Ga3InSe4 (P3m1): the band gap as a function of the strain along [11-20] under uniaxial stress

This search looks for the strain along [11-20] under uniaxial stress at which the band gap of Ga3InSe4 (P3m1) equals 1.91 eV, with a tolerance of 0.01 eV. The calculations are done with PBE0@PBE in GPAW 26.7.0. The geometries come from an earlier relaxation with PBE+D3(BJ). No setting other than -1.5, -0.75, 0, +0.75 and +1.5 % is available for a run.

At +0.75 %, the starting point, the result is 1.84 eV. The result lies below the target. To learn which way to move, a second run is made at +1.5 %. It gives 1.77 eV. A linear estimate from the last two results puts the target near 0.00 %. The closest setting available, 0 %, gives 1.91 eV. With the target at 1.91 eV, the result falls within the tolerance. The search therefore stops.